For TaCu3Te4 (P-43m), we search for the share of Te replaced by Se that brings the mean nearest-neighbour distance to 2.4896 Å. A result within 0.0070 Å counts as a match. The method is PBEsol, and the program is GPAW. Only the following settings are possible for the runs: 0, 25, 50, 75 and 100 %.

At 50 %, the first run gives 2.4718 Å. This is below the target. We cannot yet tell which way to move. A second run at 75 % gives 2.4491 Å. A straight line through the last two runs reaches the target at about 30 %. The nearest setting we can use is 25 %. It gives 2.4912 Å. This is within the tolerance of the target, so the search ends.

The next table shows every run in the order it was done.

| share replaced (%) | mean nearest-neighbour distance (Å) |
|---|---|
| 50 | 2.4718 |
| 75 | 2.4491 |
| 25 | 2.4912 |